# The formation energy of crystals of space group Pmm2: a targeted search

This protocol describes a search through 11 crystals of space group Pmm2 for a formation energy of -2.69 eV/atom, within 0.10 eV/atom. The candidates are calculated one by one with SevenNet at the SevenNet-l3i5 level. Previous calculations provide the mean nearest-neighbour distance of all candidates, and we summarise them in the table that follows.

```
candidate    mean nearest-neighbour distance (Å)
AlCu6Ge                                   2.5937
Ni3CuAg2Sn2                               2.6477
CuAg2Sb                                   2.8529
ZrTi6TaSi8                                2.6156
ZrSn2Pb3O9                                2.1587
Ba2ZrTiS6                                 2.6183
AlCu6Sn                                   2.5955
AlCu6Si                                   2.5542
BaSn2PbO6                                 2.2111
SrZr2PbO6                                 2.1702
BaZr2GeO6                                 2.1394
```

Earlier results for crystals of space group Pmm2 show that those with a larger mean nearest-neighbour distance mostly have a higher formation energy. This guides the choice of the next candidate.

Run 1: AlCu6Si, which gives -0.14 eV/atom. Too high. The next candidate should have a smaller mean nearest-neighbour distance, so we take BaZr2GeO6, whose mean nearest-neighbour distance is 2.1394 Å. Result: -2.75 eV/atom. This crystal is therefore the one we were looking for, and the search ends after two runs.